# Finding the biaxial strain in the (111) plane that gives Ru (fcc) the wanted mean nearest-neighbour distance

For Ru (fcc), I'm looking for the biaxial strain in the (111) plane that gives a mean nearest-neighbour distance of 2.6822 Å ± 0.0020 Å, using GFN1-xTB in tblite 0.8.0. Calculations were possible at -1, -0.5, 0, +0.5 and +1 %, and at no other settings.

Starting at 0 % gives 2.7097 Å. Stretching a crystal usually moves its atoms apart. Given that the value is too high, -1 % is the sensible next setting, and it gives 2.6826 Å. Close enough to the target of 2.6822 Å. Done after two runs.